## Screening crystals that contain molybdenum for a chosen minimum direct gap

Which of 11 crystals that contain molybdenum has a minimum direct gap of 0.82 eV, within 0.02 eV? The minimum direct gap is calculated with LDA in GPAW, one candidate at a time. All structures had first been relaxed, using PBE+D3(BJ). Each candidate comes with a known mean atomic mass, listed below.

| candidate | mean atomic mass (u) |
|---|---|
| W3MoTe4Se4 (Pmm2) | 122.8 |
| MoS2 (P6_3/mmc) | 53.4 |
| WMoSe4 (P-6m2) | 99.3 |
| Mo4Te3S5 (Cm) | 77.2 |
| W2Mo2Se3S5 (Pm) | 79.7 |
| Mo4TeSe6S (Pm) | 84.8 |
| WMoSe4 (Cc) | 99.3 |
| WMoSe4 (Pmmn) | 99.3 |
| WMo3S8 (Cm) | 60.7 |
| Mo2Te3Se (P3m1) | 108.9 |
| Mo2Te2SeS (P3m1) | 93.0 |

In earlier results for crystals that contain molybdenum, mean atomic mass and minimum direct gap mostly move in opposite directions, a higher mean atomic mass coming with lower values of minimum direct gap. The next candidate is chosen accordingly. Calculated first, MoS2 gives 1.68 eV. The value is too high, so W3MoTe4Se4 is tried next for its higher mean atomic mass of 122.8 u. It gives 0.81 eV. The search therefore ends here with the crystal sought.